Adjusting pressure to reach a set lattice parameter a for HfZn2SnO6 (R3)

For HfZn2SnO6 (R3), the pressure giving a lattice parameter a of 5.20 Å within 0.01 Å is sought by calculation (PBEsol, CP2K). Runs can be set up at 0, 4, 8 and 16 GPa. Intermediate settings are not possible.

Run 1, at 0 GPa, gives 5.31 Å. The value is too high. Pressure usually shortens the lattice parameters, so the search moves to 8 GPa, which gives 5.25 Å.

The last two runs, joined by a straight line, put the target near 14.7 GPa. At 16 GPa, the nearest setting, the result is 5.20 Å. The target was 5.20 Å, and this result is within tolerance. Done.